Objective: an electron affinity of 4.31 eV ± 0.02 eV for Bi4Sb2Te9 (single layer), reached by adjusting the biaxial strain in its plane. Method: PBEsol, run in the unnamed plane-wave code. Calculations are restricted to the settings -1, -0.5, 0, +0.5 and +1 %.

At +1 %, the first calculation yields 4.55 eV. With 0 %, the next run gives 4.39 eV. This follows from the first run, which used the outermost setting and returned a value that was too high, so only one side of the range was left to search. Fitting a straight line to the last two results puts the target near -0.50 %. A run at -0.5 %, the nearest available setting, yields 4.31 eV. This agrees with the target within tolerance, which ends the search.